## Biaxial strain in the (001) plane as a control on the volume per atom of NbVO4 (Cmmm)

We search for the biaxial strain in the (001) plane that brings the volume per atom of NbVO4 (Cmmm) to 10.83 Å³, with a tolerance of 0.01 Å³. Each run uses PBEsol in VASP 6.6.1. The calculations can be set up for the following settings and no others: 0, +0.5, +1 and +1.5 %.

The search begins at 0 %, with a result of 10.77 Å³.
The value so far is too low. Since stretching a crystal usually gives it more volume, the next run uses +1 %. It gives 10.89 Å³.
From the last two runs, a linear estimate gives roughly +0.50 %. The nearest setting is +0.5 %, with a result of 10.83 Å³.
The value is close enough to the target, so the search ends after three runs.